For CoNi (P4/mmm), which pressure gives a mean nearest-neighbour distance of 2.380 Å, within 0.002 Å? Each run is a PBEsol calculation in Quantum ESPRESSO. Only the following settings are available: 0, 5, 10 and 15 GPa.

First run: 0 GPa, giving 2.427 Å. Because pressure usually brings the atoms closer together and the current value is too high, the next setting to try is 5 GPa. This yields 2.410 Å. Draw a straight line through the last two results. It meets the target at roughly 13.8 GPa. Next run: 15 GPa, giving 2.381 Å. The target was 2.380 Å. This result is within the tolerance, so the search ends.

The following table gives each run in the order it was made.

\begin{tabular}{lr}
\hline
pressure (GPa) & mean nearest-neighbour distance (Å) \\
\hline
0 & 2.427 \\
5 & 2.410 \\
15 & 2.381 \\
\hline
\end{tabular}